Here the question is which of 9 crystals of space group Imm2 gives a maximum zone-centre phonon frequency without LO shift of 521.4 cm⁻¹. A deviation of 10.0 cm⁻¹ is allowed. The maximum zone-centre phonon frequency without LO shift is calculated candidate by candidate, using MACE-MPA-0 in MACE. The mean atomic mass is already available for all candidates. The table gives it.

<table>
<tr><th>candidate</th><th>mean atomic mass (u)</th></tr>
<tr><td>NaGaCuS3</td><td>42.07</td></tr>
<tr><td>Si9C</td><td>26.48</td></tr>
<tr><td>Ga2BAs3</td><td>62.50</td></tr>
<tr><td>TaNbCS</td><td>79.48</td></tr>
<tr><td>NbVO4</td><td>34.64</td></tr>
<tr><td>B3PN2</td><td>15.24</td></tr>
<tr><td>YScInN3</td><td>48.45</td></tr>
<tr><td>TiMo3CN</td><td>60.29</td></tr>
<tr><td>Zn3SeO2</td><td>51.18</td></tr>
</table>

Earlier results for crystals of space group Imm2 show a trend. Those with a higher mean atomic mass mostly have a lower maximum zone-centre phonon frequency without LO shift. This guides the choice. The first candidate is YScInN3. Its maximum zone-centre phonon frequency without LO shift comes out at 508.3 cm⁻¹. That is too low. So the next crystal should have a lower mean atomic mass. The choice is NaGaCuS3, with a mean atomic mass of 42.07 u. It gives 358.7 cm⁻¹. Against the rule of thumb, NaGaCuS3 moved the result away from the target. The mean atomic mass is not the only factor. The search continues. Being below the target, this calls for a candidate with a lower mean atomic mass. Si9C, at 26.48 u, gives 521.9 cm⁻¹. This crystal meets the target of 521.4 cm⁻¹. The search is complete.